# A step-by-step search among crystals that contain antimony for a target band gap

In this example we search among 10 crystals that contain antimony. The goal is a band gap of 1.419 eV, within 0.100 eV. We run HSE06@PBE calculations in GPAW 26.7.0, one candidate after another. The structures used here were not relaxed with the same method. They were relaxed beforehand with r2SCAN. Here are the candidates with their mean atomic mass. These values are known in advance.

```
candidate    structure  mean atomic mass (u)
Al5InSbAs5          Pm                    62
CaSb2O6          P-31m                    42
Li9BiSb2          Immm                    43
AlGa3Sb4          Amm2                    90
K6NbSbSe8           R3                    68
AlGa2Sb3            Cm                    89
KNaSb2O6            R3                    40
Al2In2SbAs3         Pm                    79
Al6Sb5P             Pm                    67
PbSbAsO6          P312                    56
```

For crystals that contain antimony, a higher mean atomic mass mostly goes with a smaller band gap. Earlier results show this. It helps us pick the next candidate. First we calculate CaSb2O6. The result is 4.763 eV. The value lies above the target. The next candidate should have a higher mean atomic mass. AlGa2Sb3 has 89 u, and it gives 0.800 eV. A straight line through the last two results puts the target at a mean atomic mass of about 82 u. Of the remaining candidates, Al2In2SbAs3 comes nearest (79 u), and it gives 1.015 eV. By a straight line through the last two points, the target lies near 60 u in mean atomic mass. Al5InSbAs5 (62 u) is nearest and gives 1.588 eV. A linear estimate from the last two results places the target near a mean atomic mass of 67 u. The closest remaining candidate is Al6Sb5P, at 67 u, giving 1.195 eV. After five runs, the search has not found the crystal it was looking for. The search rule and the results so far both point to a mean atomic mass between 62 u and 67 u. We checked the remaining candidates against this range. None of them falls inside it. For comparison, the closest result was 1.588 eV, for Al5InSbAs5.